This search looks for the biaxial strain in the (0001) plane at which the volume per atom of LiF (wurtzite) equals 9.976 Å³, to within 0.020 Å³. All runs are done with PET-OMAD-S in UPET. The search is limited to the settings -2, -1, 0, +1 and +2 %, since runs are possible there and nowhere else.

A first run at +2 % gives 10.072 Å³. The current result is too high, and stretching a crystal usually gives it more volume. The search therefore continues with +1 %, which gives 10.041 Å³.

A straight line through the last two runs reaches the target at about −1.1 %. The nearest available setting is −1 %, which gives 9.890 Å³. Drawing a straight line through the last two results puts the target near +0.1 %. The next run is at 0 %, the nearest setting available, and gives 9.974 Å³. This is within the tolerance, and the search ends after four runs.